# Picking one of the crystals of space group P6/mmm that contain tin to match a density of states near the Fermi level

Among 8 crystals of space group P6/mmm that contain tin, I searched for a density of states near the Fermi level of 0.482 states/eV per atom within 0.007 states/eV per atom, running r2SCAN in the unnamed code for one candidate at a time. The table lists the candidates and their mean atomic mass, which is known in advance.

```
candidate,mean atomic mass (u)
Ni3CuSn2,79.51
In2Ni3Sn,87.40
FeSn,87.28
BaSn5,121.81
Mn3Ge2Sn,71.46
Ni3Sn2Sb,89.21
PtSn,156.90
Ni3AuSn2,101.74
```

Earlier results for crystals of space group P6/mmm that contain tin show that those with a higher mean atomic mass mostly have a higher density of states near the Fermi level. That guides the choice here.

The first run, for PtSn, gives 0.708 states/eV per atom. That is above target. Next is Ni3Sn2Sb, with a lower mean atomic mass of 89.21 u. Result: 0.647 states/eV per atom. Since the value is too high, a lower mean atomic mass is needed. Mn3Ge2Sn, with 71.46 u, gives 0.415 states/eV per atom. A linear estimate through the last two runs gives about 76.59 u in mean atomic mass. The closest candidate not yet run is Ni3CuSn2, at 79.51 u. It gives 0.482 states/eV per atom. This crystal meets the target within the tolerance. Total: four runs.